For SiGeSn2O8 (P1), the in-plane stress is to be brought to 0.809 GPa within 0.070 GPa by choosing the biaxial strain in the (010) plane. Runs use r2SCAN in the unnamed code. The choice is restricted to -1.6, -0.8, +0.8 and +1.6 %.

Starting at -1.6 %, the value comes out at -0.609 GPa. The value so far is too low. Since more stretching needs more tensile stress, the next setting is -0.8 %, on the side this points to. It gives -0.318 GPa. The last two runs, joined by a straight line, point to about +2.30 %. The run is made at +1.6 %, the nearest setting, and gives 0.801 GPa. Target met. +1.6 % gives 0.801 GPa, after three runs in all.